Candidates are 9 crystals of space group C2. Want density at 4.81 g/cm³, within 0.06 g/cm³. PBEsol+D3 in SIESTA 5.4.2, one at a time. Known mean atomic mass for each candidate:

| candidate | mean atomic mass (u) |
|---|---|
| Al3InHg2Te8 | 115.55 |
| GaAg2BTe2Se2 | 88.68 |
| Zn4Ge2SnPbAs8 | 83.25 |
| AlIn4SbAs2P2 | 81.98 |
| K2Ag2SiGeO6 | 40.89 |
| Li6HS2I | 23.37 |
| Zn2GePbAs4 | 88.78 |
| GeSnTe2S2 | 85.11 |
| AlIn3Hg2Te8 | 128.10 |

Among crystals of space group C2, earlier results link a higher mean atomic mass to a higher density in most cases. The choice follows this.

1. First calculation, AlIn3Hg2Te8: 6.47 g/cm³.
2. Too high. Next comes GeSnTe2S2, whose mean atomic mass is lower at 85.11 u. Its result is 4.80 g/cm³.

So this crystal meets the target of 4.81 g/cm³. Search finished after two runs.